**Ge (I4/mmm): setting the shortest interatomic distance through the choice of biaxial strain in the plane normal to [001]**

The question is at which biaxial strain in the plane normal to [001] the shortest interatomic distance of Ge (I4/mmm) reaches 2.442 Å, within 0.001 Å. I approached it with PBEsol calculations in the unnamed code. Runs are possible at -4.77, -0.75, -0.14, 0 and +0.26 % and at no other settings.

At +0.26 %, the calculation gives 2.450 Å. Because stretching a crystal usually moves its atoms apart, and the current value is too high, the appropriate next step is 0 %. The run there gives 2.448 Å.

A straight line through the last two runs reaches the target at about -0.78 %. The nearest available setting is -0.75 %, which gave 2.442 Å. This lies within the tolerance, so the search ends here.